This search covers 13 crystals of space group R32. The aim is an effective electron mass of 0.49 mₑ, within 0.02 mₑ, calculated with PBEsol in GPAW, one crystal after another. Before these calculations, another method, PBE, relaxes the crystal structures.

The band gaps of the candidates come from earlier calculations and are listed below.

| candidate | band gap (eV) |
|---|---|
| BaHfAl2O6 | 3.1 |
| LuInO3 | 2.1 |
| LaYAl2O6 | 4.5 |
| LuGaO3 | 2.6 |
| ScGaO3 | 3.6 |
| LaAl2BiO6 | 2.6 |
| LaYGa2O6 | 3.4 |
| BaAl2B2O7 | 4.6 |
| LuYO3 | 4.2 |
| GaInO3 | 1.3 |
| Ca2SiCO6 | 3.7 |
| LaLuSc2O6 | 3.7 |
| AlInO3 | 2.2 |

Among crystals of space group R32, a larger band gap mostly goes with a larger effective electron mass, according to earlier results. The search uses this to pick candidates. Starting candidate LaYAl2O6. Result: 1.29 mₑ. Above target, so a smaller band gap is next: LuInO3 (2.1 eV) gives 0.26 mₑ. The result lies below the target. Next is LuGaO3, whose band gap is larger (2.6 eV), and it yields 0.29 mₑ. We need a higher value and turn to LaYGa2O6, with a larger band gap of 3.4 eV. It returns 0.48 mₑ. The result meets the target of 0.49 mₑ, so this crystal is the answer.